The aim is to find the biaxial strain in its plane at which the mean nearest-neighbour distance of Sn2Pb2I7Br (single layer) reaches 3.182 Å, within 0.001 Å. Calculations with PET-OMat-S in UPET are used to answer this. Calculations are available only at the settings 0, +1, +2 and +4 %.

The initial run is made at 0 % and gives 3.174 Å.

At this stage the value was too low. It is known that stretching a crystal usually moves its atoms apart. The search therefore turned to +1 %, and the result was 3.181 Å.

The run at +1 % gives 3.181 Å, which is close enough to 3.182 Å. The search ends after two runs.